The task is to find the biaxial strain in the plane normal to [001] at which PbSe (rock salt) has a shortest interatomic distance of 2.997 Å, to within 0.005 Å. I use r2SCAN in the unnamed code for the runs. Calculations can be run at -3, -2.5, -2, -1.5, -1, -0.5 and 0 %, but not at values in between or beyond these.

I start at 0 %, which gives 3.089 Å.

So far the result has been too high. Stretching a crystal usually moves its atoms apart, which is why I chose −1.5 % for the next run. The result was 3.043 Å.

From the last two runs, a linear estimate gives roughly −3.00 %. I use −3 %, as close as the settings allow, and get 2.996 Å.

The search is complete after three runs, as the result falls within the tolerance.